For BN (zinc blende), the density depends on strain along [110] under uniaxial stress. The aim is a value of 3.54 g/cm³, within 0.01 g/cm³. The calculations are done with PBEsol in Quantum ESPRESSO 7.5. The settings at which a calculation may be performed are restricted to -3, -2, -1 and 0 %.

The first run is at 0 %. It gives 3.51 g/cm³. So far the result was too low. It is known that stretching a crystal usually lowers its density. That pointed to -2 % as the next setting. The run gave 3.57 g/cm³. The last two runs give a straight line. That line hits the target at roughly -1.0 %. So the next run is at -1 %. It yields 3.54 g/cm³. This result is within the tolerance. In total the search used three runs.